Find which of 11 crystals of space group R-3 has a band gap within 0.20 eV of 5.26 eV. Each candidate is calculated in turn, using WC in Quantum ESPRESSO 7.5. The geometries used here come from relaxations with PBE.

The candidates are listed below with their mean atomic mass, which is known beforehand.

```
candidate	mean atomic mass (u)
ScNbSe3	75.0
ScNbTe3	104.1
ScNbS3	46.8
La2CrFeO6	48.2
MnCoO3	32.4
La3LuO6	68.8
Li8HfO6	22.0
TiGeO3	33.7
Li8PbO6	23.9
RbAsF6	34.3
MgTiO3	24.0
```

Earlier results suggest that, for crystals of space group R-3, a higher mean atomic mass usually comes with a smaller band gap, so we choose accordingly.

Starting with La2CrFeO6, the calculated band gap is 0.00 eV. Too low, so Li8PbO6 is tried next, with its lower mean atomic mass of 23.9 u. Result: 2.25 eV. Too low. We therefore take Li8HfO6, whose mean atomic mass is lower (22.0 u), and obtain 5.36 eV. That is close enough to the target, so this crystal is the answer.